### Matching a desired minimum direct gap within a set of crystals of four elements

The question here is which of 11 crystals of four elements has a minimum direct gap of 1.437 eV, to within 0.080 eV. I calculated the minimum direct gap of the candidates one after another with PBE, using GPAW 26.7.0.

From earlier calculations, I compiled the mean nearest-neighbour distance of all candidates, as listed below.

```
candidate    structure  mean nearest-neighbour distance (Å)
Ba3V2CdO9        P-3m1                               2.0925
Cs2Ge2I3Br3       Pmmm                               3.1103
HfZn2PbO6           R3                               2.0380
AlGa3AsP3           Cm                               2.4058
CsRbGe2Br6      P4/mmm                               3.0237
InBSbP            P3m1                               2.2169
HfGePb2N4           Cm                               2.0298
Zn5CdSeS5         P3m1                               2.3798
Al4Sb2AsP           Pm                               2.4902
LuAl2BiO6           R3                               1.9897
GaTlTeSe          Fmmm                               2.7508
```

For crystals of four elements, previous results indicate that the minimum direct gap is mostly smaller when the mean nearest-neighbour distance is larger. This guided my selection. I began with Al4Sb2AsP and found a minimum direct gap of 0.819 eV. That is too low. Moving to a smaller mean nearest-neighbour distance, I calculated Ba3V2CdO9, whose mean nearest-neighbour distance is 2.0925 Å, and found 1.438 eV. This matches the target of 1.437 eV within the tolerance, so the search ended here after two runs.